The search covers 11 crystals of space group Pbcm that contain oxygen, looking for a maximum atomic spin moment of 2.29 μB give or take 0.30 μB. Each candidate is calculated in turn, with PBE+U in VASP 6.6.1. Values of volume per atom for the candidates come from earlier calculations and are given below.

```
candidate,volume per atom (Å³)
GdZrAgO4,15.54
CsVO3,20.93
KYVO4,13.70
VTlO3,18.12
KVO3,16.97
NaGdTiO4,13.03
KLaVO4,14.43
RbVO3,18.64
NaLuVO4,12.25
LuMnAgO4,13.01
KYMnO4,13.29
```

Earlier results suggest a rule for crystals of space group Pbcm that contain oxygen. Those with a larger volume per atom mostly show a smaller maximum atomic spin moment, and the next candidate is picked accordingly.

KLaVO4 is calculated first and gives 0.99 μB.

Too low. The next candidate should have a smaller volume per atom, so LuMnAgO4 (13.01 Å³) is tried. It gives 3.35 μB.

A straight line through the two latest results meets the target at a volume per atom of about 13.65 Å³. KYVO4 (13.70 Å³) is the nearest still untried, and it gives 1.00 μB.

Linear estimate from the last two results: a volume per atom of about 13.32 Å³. The closest remaining candidate is KYMnO4, at 13.29 Å³. It gives 3.07 μB.

The search ended without a match. The results so far and the rule guiding the search put the volume per atom of the wanted crystal between 13.29 Å³ and 13.70 Å³. No untried candidate falls in that range. The closest result was that of KYMnO4, at 3.07 μB.